Calculations with MACE-MPA-0 in MACE were run to find the biaxial strain in the (0001) plane that brought the in-plane stress of Co3CuAg2 (P3m1) to −2.64 GPa within 0.50 GPa. No runs could be made outside the settings -1.6, -0.8, +0.8 and +1.6 %.

A first calculation at −1.6 % returned −5.48 GPa. It was known that more stretching needs more tensile stress. As the current value was too low, the search moved to −0.8 %, which gave −2.59 GPa. This was within the tolerance, and the search ended after two runs. The runs, interpolated, gave about −0.814 % as the setting for exactly −2.64 GPa.